### Selecting from crystals of space group P4/mmm by mean nearest-neighbour distance

Calculations with PBEsol in GPAW 26.7.0, done for one candidate at a time, are used to find which of 11 crystals of space group P4/mmm has a mean nearest-neighbour distance of 2.498 Å, within 0.030 Å.

The mean atomic mass, already known, is listed for each candidate below.

\begin{tabular}{lr}
\hline
candidate & mean atomic mass (u) \\
\hline
Al4Cu3Pt & 61.71 \\
VZn2Ge & 63.58 \\
BaHf2W2S6 & 95.85 \\
Al5RuW2 & 75.46 \\
Rb2BrCl & 71.57 \\
Sc6InB2Sb & 52.79 \\
Hf2VRh & 127.71 \\
ScPb2BiO6 & 76.43 \\
BaSrGe2O6 & 46.62 \\
AgBiTe2 & 143.01 \\
Pt3Rh & 172.04 \\
\hline
\end{tabular}

In earlier results for crystals of space group P4/mmm, those with a higher mean atomic mass were mostly the ones with a larger mean nearest-neighbour distance. This is used to pick the next candidate.

First comes VZn2Ge, whose mean nearest-neighbour distance comes out as 2.633 Å.

Too high. Moving to a lower mean atomic mass, the next choice is BaSrGe2O6 (46.62 u), which yields 2.081 Å.

A straight line through the last two results puts the target at a mean atomic mass of about 59.43 u. Of the candidates left, Al4Cu3Pt comes nearest (61.71 u), and it gives 2.589 Å.

From a linear estimate through the last two results, the target lies near a mean atomic mass of 59.01 u. The closest remaining candidate is Sc6InB2Sb, at 52.79 u, which gives 2.485 Å.

This is the crystal that was looked for, and the search ends here.